Which crystal, of 9 crystals that contain magnesium, reaches a minimum direct gap of 4.0 eV, within 0.2 eV? Candidates are calculated singly with r2SCAN0 in VASP. The structures used here are PBEsol relaxations.

The table lists the known mean atomic mass for each candidate.

```
candidate,structure,mean atomic mass (u)
KMgP,P4/nmm,31.5
MgWO4,Cmcm,45.4
MgSnO2,P2_1/m,43.8
MgCdS2,P3m1,50.2
Mg2SiSnO6,R3,29.1
CaMg2Bi2,P-3m1,101.3
Na2MgGeO4,Pmm2,25.9
Mg3Sb2,P-3m1,63.3
RbYMg4As4,P2/m,57.1
```

For crystals that contain magnesium, earlier results link a higher mean atomic mass to a smaller minimum direct gap in most cases, which helps pick the next candidate. First: Mg2SiSnO6. Result: 6.6 eV. Since the value is too high, RbYMg4As4 is tried next for its higher mean atomic mass of 57.1 u. It gives 2.4 eV. A straight line through the last two results puts the target at a mean atomic mass of about 46.4 u. MgWO4 comes nearest among those left, at 45.4 u, and gives 7.3 eV. The last two results, joined by a straight line, reach the target at a mean atomic mass of about 53.3 u. Of those left, MgCdS2 (50.2 u) is closest. It gives 4.1 eV. A match. Search finished after four runs.